## Matching a required band gap within a set of crystals of space group Cm

Among 11 crystals of space group Cm, a crystal with a band gap of 0.609 eV, within 0.100 eV, was sought. Candidates were calculated one after another using SCAN in GPAW. The crystal structures had been relaxed with r2SCAN before these calculations. Values of mean atomic mass, available in advance for all candidates, are listed here.

| candidate | mean atomic mass (u) |
|---|---|
| CaMg2CdO4 | 33.1 |
| CrW2MoC4 | 70.5 |
| CaMg2CdS4 | 41.2 |
| TaNbW2Si5 | 86.9 |
| CsGeBrCl2 | 71.3 |
| Al3As2P | 43.6 |
| TaW2Si4Ge2 | 89.6 |
| YSc3Al2N6 | 30.1 |
| Ge3Sn2Te3S2 | 90.2 |
| CaMg2CdSe4 | 64.6 |
| CaMg2CdTe4 | 88.9 |

In earlier results for crystals of space group Cm, a smaller band gap was mostly found where the mean atomic mass was higher. This trend guided the search. The search began with CaMg2CdO4, whose band gap came out as 2.227 eV. To bring the value down toward the target, CaMg2CdSe4 was taken next for its higher mean atomic mass of 64.6 u. The result was 2.412 eV. CaMg2CdSe4 went against the expected trend, moving the result away from the target. Since mean atomic mass did not account for this alone, the search continued. To bring the value down toward the target, Ge3Sn2Te3S2 was taken next for its higher mean atomic mass of 90.2 u. The result was 0.559 eV. The candidate Ge3Sn2Te3S2 gave 0.559 eV, which met the target, and the search stopped after three runs.